Calculations with PET-MAD-S 1.6, run in UPET 0.3.1, were set up to find the biaxial strain in the (0001) plane at which the density of NbMoCN (P3m1) reached 7.95 g/cm³, give or take 0.03 g/cm³. Only a fixed set of settings was available for the simulations: -2.4, -1.2, 0, +1.2 and +2.4 %.

The search began at 0 %, which gave 8.21 g/cm³.

With the current value too high, the search drew on a basic fact: stretching a crystal usually lowers its density. Following it, the next run was made at +2.4 % and gave 7.96 g/cm³.

The value was within the tolerance of the target, which ended the search after two runs.